At which share of Cl replaced by I does the maximum atomic spin moment of Cr2Br3Cl3 (single layer) come to 3.048 μB, within 0.006 μB? The search answers this with r2SCAN calculations in VASP. Calculations are available only at 0, 33.3, 66.7 and 100 %.

The first run is at 66.7 %. It gives 3.092 μB. The target is lower than this. To learn which way to go, a second run is made at 0 %. It yields 3.007 μB. The last two runs define a straight line. It meets the target at about 32 %. The next run is at 33.3 %, the nearest available setting, and gives 3.047 μB. This value is close enough to the target. The search is complete.